The aim is to find the biaxial strain in the (111) plane at which CdO (rock salt) has a minimum optical phonon frequency of 260 cm⁻¹, within 1 cm⁻¹. Each run is a PBEsol calculation in the unnamed plane-wave code. Runs are possible at -1.5, -0.75, +0.75 and +1.5 % only.

At +1.5 %, the result is 235 cm⁻¹. The value from the first run, taken at a range limit, is under the target. The search continues on the one open side with -0.75 %, which gives 257 cm⁻¹.

Moving further the same way, to -1.5 %, gives 260 cm⁻¹. This matches the target within tolerance. Three runs in total.